This search targets a maximum atomic spin moment of 1.2 μB (within 0.2 μB) among 11 crystals of space group P-4m2. I calculate candidates one by one with PBE in VASP 6.6.1. I start from the mean nearest-neighbour distance values of the candidates, known from earlier calculations and collected in the following table.

| candidate | mean nearest-neighbour distance (Å) |
|---|---|
| LaGdPt2Bi2 | 2.9680 |
| Mn3Fe3Pt2 | 2.6411 |
| HfTi2NbO8 | 1.9719 |
| Fe2CuAuAs2 | 2.4910 |
| HoGa3Cd2Co | 2.7158 |
| Mn2TeSe | 2.6234 |
| Cr2PCl | 2.4155 |
| MnFeNi4Pd2 | 2.5871 |
| Cr3SnO | 2.1885 |
| RbAlCuN2 | 2.1996 |
| Fe2Co3Pt3 | 2.6063 |

I guide the selection by a trend seen in earlier results for crystals of space group P-4m2: a larger mean nearest-neighbour distance mostly comes with a larger maximum atomic spin moment. For the first candidate, Cr2PCl, the calculation gives 3.7 μB. The value lies above the target, so I select HfTi2NbO8, with a smaller mean nearest-neighbour distance of 1.9719 Å. I find 0.3 μB. Drawing a straight line through the two most recent results, I place the target at a mean nearest-neighbour distance of about 2.0893 Å. Among those left, Cr3SnO (2.1885 Å) lies nearest and gives 2.7 μB. For a target of 1.2 μB, the results so far narrow the expected mean nearest-neighbour distance to the interval from 1.9719 Å to 2.1885 Å. None of the untried candidates lies within this interval, and the search therefore ends without a hit. The best result, obtained for HfTi2NbO8, was 0.3 μB.